We search 16 crystals that contain selenium for a maximum zone-centre phonon frequency without LO shift of 180.76 cm⁻¹, with a tolerance of 9.00 cm⁻¹. Candidates are calculated one by one using LDA in CP2K 2026.2. For each candidate the volume per atom is already known from previous calculations, as shown below.

```
candidate	volume per atom (Å³)
Zn2Sn2TeSe3 (P4/mmm)	22.95
CdSnTeSe (Pm)	26.32
Ga2TeSe (P6_3mc)	26.58
MoTeSe (P-6m2)	22.16
Pb2SeS (P4/mmm)	25.82
ZnPbSe2 (P3m1)	28.01
AlAgSeS (I2_12_12_1)	21.70
CdSnTeSe (P4/mmm)	26.08
Sc2Se3 (P-3m1)	23.12
ScSbSe3 (R3m)	24.04
HgGeTeSe (P4/mmm)	24.13
TiSnSe4 (P-3m1)	22.53
As4Te4SeS (P2/m)	25.04
CdHgSnSe3 (P3m1)	30.31
Pb2TeSe (R-3m)	29.46
GaInSe2 (P-6m2)	26.03
```

For crystals that contain selenium, earlier results link a larger volume per atom to a lower maximum zone-centre phonon frequency without LO shift in most cases. The choice of candidates follows this rule. For Ga2TeSe, the first candidate, the calculation gives 295.90 cm⁻¹. This is too high, so the next candidate has a larger volume per atom: CdHgSnSe3, with 30.31 Å³. It gives 186.86 cm⁻¹. This is the crystal the search was looking for.